The question addressed is which biaxial strain in the (001) plane brings the density of Li2MnCoP2 (P-4m2) to 3.97 g/cm³, within 0.01 g/cm³. Answers are obtained from PBE+rVV10L calculations carried out in VASP. Calculations are available only at the following settings: -1, -0.5, 0, +0.5 and +1 %.

Starting at +1 %, one obtains 3.89 g/cm³. So far the value is too low. It is known that stretching a crystal usually lowers its density. The search therefore moves to +0.5 %, and the result is 3.92 g/cm³. The last two results, joined by a straight line, point to about -0.33 %. Calculation at the nearest available setting, -0.5 %, returns 3.97 g/cm³. The result lies within the tolerance, so the search is concluded.